**Which of the crystals that contain germanium reaches a target band gap**

The target is a band gap of 3.5 eV, with a tolerance of 0.2 eV. We compute candidates from 11 crystals that contain germanium one after the other, using LDA in GPAW 26.7.0. We take the crystal structures as relaxed with PBEsol and do not relax them again. The candidates and their known mean atomic mass are:

```
candidate    structure  mean atomic mass (u)
Ta3Co3SiGe2        P-6                  99.2
ZrPt3Si3Ge          Pm                 104.2
Nb3Co3SiGe2      P-62m                  69.9
SrHfFe4Ge4        C2/m                  78.0
TiGeO4            Cmmm                  30.7
GeO2          P6_3/mmc                  34.9
ZrHfSiGeO8         I-4                  41.5
GeSn             P-6m2                  95.7
Si2GeN4         P2_1/m                  26.4
Cs4TiGeCl12       R-3m                  59.9
Sc2SiGeO7           Cm                  27.5
```

Among crystals that contain germanium, a higher mean atomic mass has mostly gone together with a smaller band gap in earlier results, and the search makes use of this.

1. We begin with GeO2 and find 2.6 eV.
2. This is too low, so we take a crystal with a lower mean atomic mass next: Si2GeN4, whose mean atomic mass is 26.4 u. It gives 3.6 eV.

That is within the tolerance, so the search has found its crystal.